### Tuning the mean nearest-neighbour distance of HfSnO4 (Cmmm) through the strain along [010] under uniaxial stress

To find the strain along [010] under uniaxial stress at which HfSnO4 (Cmmm) attains a mean nearest-neighbour distance of 2.0590 Å, within 0.0004 Å, we performed a series of PET-MAD-S 1.6 calculations with UPET 0.3.1. Since runs are possible only at -1.5, -1, -0.5 and 0 %, the answer is restricted to these values.

The first calculation, at 0 %, gives 2.0677 Å. It is known that stretching a crystal usually moves its atoms apart. As the current result was too high, this pointed to −1 % as the next setting, and the run there gave 2.0638 Å. The last step moved the value in the right direction but not far enough, so we continued to −1.5 %, which gives 2.0593 Å. This is close enough to the target of 2.0590 Å to fall within the tolerance, which ended the search.